The bulk modulus of crystals that contain titanium and a search for a target value

Among 12 crystals that contain titanium, I look for one with a bulk modulus of 222.30 GPa, allowing 6.00 GPa either way. Each candidate is calculated separately with PBE in VASP 6.6.1.

The table shows the volume per atom of the candidates, taken from earlier calculations.

| candidate | structure | volume per atom (Å³) |
|---|---|---|
| BaTi2PbO6 | Fm-3m | 12.81 |
| ZrTiPb2O6 | Cm | 14.20 |
| TiZn3 | Cu3Au type | 15.10 |
| Zr3TiN2 | Amm2 | 15.26 |
| Sc3TiN4 | Pm-3m | 10.96 |
| TiMoN2 | P6_3/mmc | 9.92 |
| Ti2NCl | P-6m2 | 12.52 |
| Hf3TiCN3 | P4mm | 11.47 |
| CsRbTiCl6 | F-43m | 31.32 |
| ZrHfTiSiO8 | I-4m2 | 11.78 |
| Ti2InNi2P | R3m | 15.72 |
| TiNbRu2 | P4/mmm | 15.23 |

Within crystals that contain titanium, the earlier data show that a larger volume per atom usually means a lower bulk modulus. This guides which crystal I look at next.

I begin the search with Zr3TiN2 and obtain a bulk modulus of 178.83 GPa.

To bring the value up, I go to a crystal with a smaller volume per atom: Ti2NCl (12.52 Å³). It gives 137.63 GPa.

For Ti2NCl the result went against the rule of thumb and away from the target. This tells me that more than the volume per atom matters, and I go on with the search. To bring the value up, I go to a crystal with a smaller volume per atom: TiMoN2 (9.92 Å³). It gives 304.70 GPa.

A straight line through the last two results puts the target at a volume per atom of about 11.20 Å³. Of the crystals left, Sc3TiN4 comes nearest, with 10.96 Å³, and it gives 216.83 GPa.

This candidate is the one I wanted, found after four runs.